For In2CdSe4 (I-4), find the share of Se replaced by S at which the effective hole mass comes to 0.34 mₑ within 0.01 mₑ. Each run is a calculation with r2SCAN in VASP 6.6.1. The setting must be one of 0, 25, 50, 75 and 100 %, as no other runs are possible.

The first run, at 100 %, gives 0.50 mₑ. At the outermost setting the value was already too high. The remaining settings therefore all lie on one side, and 75 % comes next, giving 0.47 mₑ. The value moved toward the target without reaching it. Going further, to 25 %, gives 0.37 mₑ. Drawing a straight line through the last two results puts the target at about 10 %, so 0 % is run next and gives 0.34 mₑ. That result is close enough to the target of 0.34 mₑ, and the search stops after four runs.